The mean nearest-neighbour distance of CoCu2Sn (Heusler) is to be brought to 2.613 Å, within 0.002 Å, by adjusting the pressure. All runs use MACE-MPA-0 in MACE 0.3.16. Only the settings 0, 2, 4 and 8 GPa are accessible to the calculations.

The search begins at 0 GPa, which gives 2.627 Å.

At this stage the result is too high. It is known that pressure usually brings the atoms closer together. The search therefore moves to 2 GPa, where the value is 2.613 Å. With this result inside the tolerance, the search stops.